## GeSnBi4Se8 (single layer) and biaxial strain in its plane: a step-by-step search for a wanted film height

Our question is at what biaxial strain in its plane the film height of GeSnBi4Se8 (single layer) reaches 10.63 Å, allowing a tolerance of 0.01 Å. To answer it, we run calculations with PBE in GPAW. Only 0, +0.5, +1 and +2 % are available as settings for the runs, and any answer must be chosen from among them.

To get started, we calculate at 0 % and obtain 10.86 Å.

Since the first run sat at the edge of the available settings and its value was too high, all remaining candidates lie on one side. Of these, +1 % comes next, and it gives 10.74 Å.

If we draw a straight line through the two most recent results, it meets the target near +1.92 %. We therefore run at +2 %, the closest available setting, and get 10.62 Å.

The result lies within the tolerance, which means the search is finished. Reaching 10.63 Å took three runs.